In this example, the question is which of 9 crystals of space group R-3m that contain fluorine has a minimum optical phonon frequency of 137.2 cm⁻¹, within 3.0 cm⁻¹. We calculate the minimum optical phonon frequency for one candidate at a time, using PBEsol in GPAW 26.7.0.

Since the volume per atom of each candidate was calculated earlier, we can list it right away:

| candidate | volume per atom (Å³) |
|---|---|
| SrCdF4 | 14.41 |
| CsNaF2 | 18.84 |
| KNaF2 | 15.35 |
| CsIF2 | 26.34 |
| NaTlF2 | 16.23 |
| BaCdF4 | 16.11 |
| YOF | 12.75 |
| SrCaF4 | 14.63 |
| RbNaF2 | 16.87 |

Earlier results for crystals of space group R-3m that contain fluorine show that those with a larger volume per atom mostly have a lower minimum optical phonon frequency. We can use this to guide the choice. As a first try, BaCdF4 gives 51.8 cm⁻¹. That falls short, so the next candidate is YOF, with a smaller volume per atom of 12.75 Å³. Its result is 136.8 cm⁻¹. That value is close enough to the target of 137.2 cm⁻¹, and this crystal is the one the search was after. It took two runs.